Finding the pressure that gives Hf3Mo3C2N4 (P-3m1) a chosen mean nearest-neighbour distance

Using SevenNet-0 in SevenNet, we search for the pressure at which the mean nearest-neighbour distance of Hf3Mo3C2N4 (P-3m1) comes to 2.19 Å, allowing a deviation of 0.01 Å. We can run the calculation only at 0, 5, 10 and 20 GPa.

The first run, at 0 GPa, gives 2.25 Å. The value so far is too high. Since pressure usually brings the atoms closer together, the next run moves to 10 GPa, which gives 2.22 Å. A linear estimate from the last two runs places the target near 20.0 GPa. We run at 20 GPa, the closest available setting, and obtain 2.19 Å. The result is close enough to the target of 2.19 Å, so no further run is needed.